The task was to identify which of 11 crystals of three elements has an effective electron mass of 0.587 mₑ within 0.020 mₑ. The effective electron mass was computed successively for individual candidates with r2SCAN in GPAW 26.7.0.

The following table gives the band gap of the candidates, taken from earlier calculations.

```
candidate	band gap (eV)
Al2In3As5 (Cm)	0.93
HfSnO4 (Cc)	4.48
ZnSiO3 (R-3c)	3.22
CaCN2 (R-3m)	4.01
NaLi2As (Heusler)	1.65
Zn5HgS6 (P3m1)	1.43
Ge2Bi2Se5 (Cm)	0.47
Zr3GeO8 (Amm2)	3.28
Al3InN4 (Cm)	2.77
Mg2TeS (P4/mmm)	1.56
HgPb5S6 (P-6m2)	0.45
```

For crystals of three elements, earlier results indicate that the effective electron mass is mostly larger where the band gap is larger. The search made use of this relation. The calculation for NaLi2As, taken first, gives 0.301 mₑ. To raise the result, we selected a crystal with a larger band gap: ZnSiO3, at 3.22 eV. Its calculation yields 0.339 mₑ. The value lies below the target. The next candidate, HfSnO4, has a larger band gap of 4.48 eV and gives 0.923 mₑ. Linear estimation from the two most recent results points to a band gap of about 3.76 eV. Among the remaining crystals, CaCN2, with 4.01 eV, is closest and gave 0.598 mₑ. With the tolerance met, this crystal is identified as the one sought.